## Strain along [001] under uniaxial stress as a handle on the band gap of TaNbO5 (Pmn2_1)

At which strain along [001] under uniaxial stress does the band gap of TaNbO5 (Pmn2_1) come to 2.558 eV, within 0.010 eV? Calculations with r2SCAN in VASP answer this. For this exercise, the available settings are limited to -3, -1.5, 0, +1.5 and +3 %.

Starting at 0 %, the result is 2.602 eV. The value is too high. One run alone does not tell the direction, so we try -1.5 % next and get 2.658 eV.

Next, a linear estimate from the last two runs gives about +1.2 %, so the run is made at +1.5 %. It gives 2.557 eV. The target of 2.558 eV is now met within the tolerance, and the search is complete.